Which of 13 crystals that contain nickel has an elastic constant C33 of 228.81 GPa, within 5.00 GPa? The elastic constant C33 is calculated with PET-OMat-S in UPET 0.3.1, one candidate at a time. For each candidate the volume per atom is already known from earlier calculations:

```
candidate           volume per atom (Å³)
CoNiPdPt (P4mm)                    13.30
CoNi4Cu2Pt (P3m1)                  11.88
Al2NiAgRu (I4mm)                   13.92
GdCo3Ni2 (P6/mmm)                  13.80
Ca2MgNiO6 (P4/mmm)                 11.59
ZnNiGe2 (P-3m1)                    16.26
Ni3SeS (R32)                       14.25
ZrNiGe (P6_3mc)                    16.08
Ni3Pd (P-3m1)                      12.13
MnNi4 (I4/mmm)                     10.80
Ni6AuHg (P-6m2)                    12.87
V2NiPtSi2 (R3m)                    15.03
Mn2NiPdSb2 (R3m)                   18.66
```

Earlier results for crystals that contain nickel show that those with a larger volume per atom mostly have a lower elastic constant C33. This guides the choice.

1. First, Ni3SeS is calculated. The result is 174.36 GPa.
2. To bring the value up, we pick a crystal whose volume per atom is smaller: CoNi4Cu2Pt, at 11.88 Å³. The result is 308.04 GPa.
3. A straight line through the last two results puts the target at a volume per atom of about 13.28 Å³. Among the remaining candidates, CoNiPdPt comes nearest, with 13.30 Å³, and gives 226.09 GPa.

Since this result lies within the tolerance, this crystal is the one sought.